Search over pressure for a target lattice parameter a in Ba2SiO4 (Pnma)

Task: find the pressure at which the lattice parameter a of Ba2SiO4 (Pnma) reaches 7.444 Å, within 0.005 Å. Calculations use r2SCAN+D3(BJ) in the unnamed plane-wave code. No settings other than 0, 1.5, 3 and 6 GPa can be run.

Starting at 0 GPa, the result is 7.498 Å. Status: the value is too high. It is known that pressure usually shortens the lattice parameters. Setting 1.5 GPa lies on the side this indicates, and its result is 7.471 Å.

By a linear estimate the target lies at about 3.0 GPa. The nearest setting, 3 GPa, is run next and gives 7.446 Å. This agrees with the target within tolerance, which ends the search.